I searched for the share of O replaced by F at which the lattice parameter b of RuWO5 (Amm2) comes to 3.90 Å, with a tolerance of 0.01 Å, running PET-MAD-S 1.6 in UPET 0.3.1. Runs are only possible at 0, 5, 10 and 20 %, so I'll stick to those.

I started at 20 % and got 3.98 Å. With the first run placed at one end of the range of settings and its result too high, all remaining candidates lie on a single side. Among them, 10 % comes next, and it gives 3.94 Å. The last step helped but wasn't enough, so I went further to 5 %, which comes out at 3.92 Å. That moves toward the target but falls short, so I pushed on to 0 %. The result is 3.90 Å. Since this is within the tolerance, I ended the search here.

To sum up, here is each run in the sequence I carried them out:

| share replaced (%) | b (Å) |
|---|---|
| 20 | 3.98 |
| 10 | 3.94 |
| 5 | 3.92 |
| 0 | 3.90 |